Goal: find the share of Ca replaced by Ba at which the density of CaClF (P4/nmm) reaches 3.7 g/cm³, within 0.1 g/cm³. We run PBE calculations in GPAW 26.7.0. The only settings we can calculate are 0, 25, 50, 75 and 100 %.

We begin with 25 %, which yields 3.4 g/cm³. Too low so far, and the direction is unclear from a single run. We add a run at 0 %: 3.0 g/cm³.

A straight line through the last two runs reaches the target at about 44 %. The nearest available setting is 50 %, and it gives 3.7 g/cm³. This is within the tolerance, so the search stops here.